This section determines the biaxial strain in the (0001) plane for which InAs (wurtzite) attains a volume per atom of 26.9 Å³, to within 0.1 Å³, using PBEsol calculations in GPAW. Runs can be carried out only at -3, -2, -1 and 0 %, so the answer has to be found among these settings.

The search begins at 0 %, where the result is 28.1 Å³. Stretching a crystal usually gives it more volume, as is known from physics. With the current value too high, this fixes the side on which the next setting lies, and -2 % was therefore run. Its result was 27.3 Å³.

The last two runs define a straight line that crosses the target at about -3.0 %. Of the available settings, -3 % is closest, and it yields 26.9 Å³. With this result the target of 26.9 Å³ is met within the tolerance, and the search ends.